Fe3NiPt (P4mm): setting strain normal to the plane by biaxial strain in the (001) plane

Target for Fe3NiPt (P4mm): strain normal to the plane of -1.123 %, tolerance 0.200 %. The setting varied is biaxial strain in the (001) plane. Calculations use PBEsol in VASP 6.6.1. We can compute at -1.6, -0.8, +0.8 and +1.6 %, and at no setting in between.

Run 1: -0.8 %, result 1.031 %. As a crystal that is stretched in a plane usually gets thinner across it, a value that is too high calls for a step toward +1.6 %. That run gives -2.202 %. The last two runs put the target at about +0.80 % on a straight line. The closest setting, +0.8 %, gives -1.087 %. The target is met within tolerance after three runs. No further runs.

Below is each run from this entry, listed in the order it was made.

```
strain (%)  normal strain (%)
-0.8                    1.031
1.6                    -2.202
0.8                    -1.087
```